**Search among crystals of space group P3m1 that contain carbon for a specified band gap**

The aim is to find which of 11 crystals of space group P3m1 that contain carbon has a band gap of 2.088 eV, to within 0.070 eV. The band gap is calculated for one candidate at a time with PBE in CP2K 2026.2. Structural relaxation was carried out separately, with PBEsol, before the present calculations were run. For each candidate, the mean atomic mass is available in advance, as follows.

| candidate | mean atomic mass (u) |
|---|---|
| Ta3Nb4VC4 | 84.45 |
| Hf6Ge7Pb2C | 125.36 |
| AlInCO | 42.45 |
| Si2SnC3 | 35.15 |
| Si2PbC3 | 49.90 |
| Si5Ge3PbC3 | 50.13 |
| Si2GeC3 | 27.47 |
| Si5SnC6 | 27.60 |
| WSiC2 | 58.99 |
| Si3GeC4 | 25.62 |
| Ge3SnC4 | 48.08 |

Earlier results for crystals of space group P3m1 that contain carbon show that those with a higher mean atomic mass mostly have a smaller band gap, and this guides the choice of candidates.

The first candidate is Si5Ge3PbC3, whose band gap comes out at 0.000 eV.

This is too low, so a crystal with a lower mean atomic mass comes next: Si3GeC4, whose mean atomic mass is 25.62 u. It gives 2.046 eV.

This meets the target of 2.088 eV to within tolerance, and the search among the crystals ends.